## Tuning the strain normal to the plane of ZrZn4Sb2As2 (P4/mmm) by biaxial strain in the (001) plane

The question addressed here is what biaxial strain in the (001) plane gives ZrZn4Sb2As2 (P4/mmm) a strain normal to the plane of 1.8 %, allowing a deviation of 0.2 %. It is answered by calculations with r2SCAN in the unnamed plane-wave code. Only the following settings can be computed: -3, -1.5, +1.5 and +3 %.

A first calculation at -1.5 % gives a value of 0.9 %.

The result up to this point is too low. Given that a crystal that is stretched in a plane usually gets thinner across it, the setting -3 % is taken next, and it gives 1.8 %.

This value meets the target within the tolerance, and the search is therefore complete.